We wanted to find the pressure at which the mean nearest-neighbour distance of ScGa2InO6 (P3m1) came to 1.996 Å, within 0.001 Å, and answered this with PBEsol calculations in Quantum ESPRESSO 7.5. The available settings were 0, 2, 4 and 6 GPa, and no calculations were made between or beyond them.

A first run was made at 0 GPa. It gave 2.011 Å. Given a value that was too high, and given that pressure usually brings the atoms closer together, the search moved to 2 GPa. The calculation returned 2.003 Å. A straight line through the last two runs reached the target at about 3.8 GPa. The nearest available setting was 4 GPa, which gave 1.996 Å. This was within the tolerance of the target, and the search ended after three runs.